To find which of 10 crystals of space group Fmmm has a density of 8.8 g/cm³ within 0.1 g/cm³, I calculated the density for one candidate at a time with MEAM in LAMMPS. The table below gives the known mean atomic mass of each candidate.

```
candidate    mean atomic mass (u)
MnFe2Co2                     56.9
Fe2Co                        56.9
FeNi                         57.3
Mn2Fe3Ni7                    57.4
MnFe2                        55.5
FeCo7Ni8                     58.6
Mn5Fe4Co6Ni                  56.9
Fe4Co                        56.5
Fe3Co2                       57.1
MnFe4Co6Ni5                  57.8
```

Looking at earlier results for crystals of space group Fmmm, the ones with a higher mean atomic mass mostly show a higher density, so the mean atomic mass serves as a guide in the choice. First up is Mn5Fe4Co6Ni, with a density of 8.2 g/cm³. That is too low, so the next candidate should have a higher mean atomic mass: FeCo7Ni8, with 58.6 u. It gives 8.8 g/cm³. So this crystal is the one, found after two runs.